The task is to find, among 8 crystals of space group P3m1, one whose density equals 4.9 g/cm³ within 0.1 g/cm³. Each candidate is calculated in turn with VASP at the PBE level. Each candidate is listed with its mean atomic mass, which is known beforehand.

| candidate | mean atomic mass (u) |
|---|---|
| Mg3CdSe2O2 | 46.9 |
| Li3Ge4N | 40.7 |
| GaSb3 | 108.8 |
| Ti2SiTe2 | 75.8 |
| CuAgS2 | 58.9 |
| Li2AlH5 | 5.7 |
| Cd2HgS3 | 86.9 |
| AlGa2N3 | 34.7 |

Earlier results for crystals of space group P3m1 show that a higher mean atomic mass mostly goes with a higher density. This is used to guide the choice of candidates.

The search is begun with GaSb3, for which 5.8 g/cm³ is obtained.

As the value lies above the target, Cd2HgS3 is selected, having a lower mean atomic mass of 86.9 u. It gives 5.5 g/cm³.

A straight line through the last two results puts the target at a mean atomic mass of about 43.1 u. Of the remaining candidates, Li3Ge4N comes nearest (40.7 u) and gives 4.1 g/cm³.

By a straight line through the last two points, the target lies near a mean atomic mass of 67.1 u. CuAgS2, with 58.9 u, comes closest and gives 4.9 g/cm³.

The crystal looked for is thus identified, its result matching the target of 4.9 g/cm³.